The band gap of CaMg2Sb2 (P-3m1) as a function of biaxial strain in the (0001) plane

The aim is the biaxial strain in the (0001) plane that brings the band gap of CaMg2Sb2 (P-3m1) to 0.85 eV within 0.01 eV. The calculations use PBEsol in VASP. Calculations are available only at -1.5, -1, -0.5 and 0 %.

The calculation at 0 %, the starting point, gives 0.68 eV. Because the first run, at the end of the range, produced a value below the target, the search continued on the only side left. The run at -0.5 % gave 0.73 eV. Drawing a straight line through the last two results gives about -1.70 % for the target. At -1.5 %, the nearest setting available, the result is 0.85 eV. The run at -1.5 % gives 0.85 eV, which meets the target of 0.85 eV. The search took three runs.